Which of these 10 crystals of space group P3m1 has a minimum direct gap of 1.92 eV? We accept anything within 0.08 eV and check candidates one by one with PBE+D3(BJ) calculations in SIESTA. Each candidate's volume per atom is already known from earlier calculations, and the table collects them:

| candidate | volume per atom (Å³) |
|---|---|
| MgZn3Te2S2 | 25.10 |
| GaAlN2 | 11.06 |
| GaAlAs2 | 23.17 |
| Zn4SeS3 | 20.13 |
| GaAlSb2 | 29.27 |
| ZnHgS2 | 22.80 |
| Zn5CdS6 | 20.11 |
| CdI2 | 35.10 |
| GaAlP2 | 20.52 |
| Al2CS | 15.40 |

We can use a trend from earlier results: among crystals of space group P3m1, when the volume per atom goes up, the minimum direct gap mostly goes down. So when the minimum direct gap should be smaller, we pick a candidate whose volume per atom is larger.

1. First up is Al2CS, with a minimum direct gap of 2.29 eV.
2. Too high. Zn5CdS6, whose volume per atom is 20.11 Å³, is larger in volume per atom and gives 1.87 eV.

That settles it: this is the crystal we were looking for, found after two runs.